For LaAlO3 (cubic perovskite), we search for the biaxial strain in the (001) plane that gives a volume per atom of 11.111 Å³, within 0.020 Å³. Each run uses PBEsol in Quantum ESPRESSO. The workflow accepts only 0, +0.8, +1.6 and +2.4 % as settings, so the answer has to come from this list.

The first run, at +1.6 %, gives 10.987 Å³.

So far the result is too low. We know that stretching a crystal usually gives it more volume, so the next run uses +2.4 % and gives 11.101 Å³.

The result falls within the tolerance, and we stop after two runs.